We determine the thickness of a film with (111) faces at which NiCu2 (fluorite) attains a mean nearest-neighbour distance of 2.3372 Å to within 0.0008 Å, using MEAM in LAMMPS 22 Jul 2025. No setting other than 9.5, 12.7, 15.9 and 19 Å can be sampled.

A first calculation at 19 Å returns 2.3465 Å. The first run used a setting at one end of the available range and gave a value above the target, so only settings on one side remain. The next run, at 12.7 Å, gives 2.3370 Å. The search is complete after two runs, since this value matches the target within the tolerance.